# Solution: the biaxial strain in the (001) plane needed for a given maximum zone-centre phonon frequency without LO shift of BaTiO3 (P4mm)

The task is to find the biaxial strain in the (001) plane at which BaTiO3 (P4mm) has a maximum zone-centre phonon frequency without LO shift of 588 cm⁻¹, to within 3 cm⁻¹. The maximum zone-centre phonon frequency without LO shift is calculated with PBE in Quantum ESPRESSO. Only the settings -0.75, 0, +0.75 and +1.5 % are available for the runs, so the answer has to be one of these.

We start at 0 %. The result is 567 cm⁻¹. The value lies below the target, but from one run we cannot tell which way to move. A run at +0.75 % gives 551 cm⁻¹. A straight line through the last two runs reaches the target at about -0.98 %. The nearest available setting is -0.75 %, which gives 587 cm⁻¹. That result is close enough to 588 cm⁻¹, and the search stops after three runs.